The aim is to find, among 9 crystals that contain nitrogen, one with a band gap of 1.16 eV, within 0.20 eV. Candidates are calculated one at a time with PBE0 in PySCF 2.15.1. PBE+D3(BJ) was used beforehand to relax the crystal structures. Below, the known mean atomic mass is given for each candidate.

| candidate | structure | mean atomic mass (u) |
|---|---|---|
| TiSnN2Cl2 | Pmm2 | 44 |
| AlBN2 | P-6m2 | 16 |
| InN | P-6m2 | 64 |
| AlB3N4 | P-6m2 | 14 |
| ZnHgNCl | P3m1 | 79 |
| HfTiN2Cl2 | Pmm2 | 54 |
| ZnPbNCl | P3m1 | 81 |
| ZnCdNCl | P3m1 | 57 |
| InN | wurtzite | 64 |

Among crystals that contain nitrogen, a higher mean atomic mass has mostly gone with a smaller band gap in earlier results. The search uses this as a guide.

For the first candidate, AlBN2, the result is 4.23 eV. Too high. Next comes InN (wurtzite), whose mean atomic mass is higher at 64 u, and it gives 1.21 eV. That value lies within the tolerance, and the search among crystals ends here after two runs.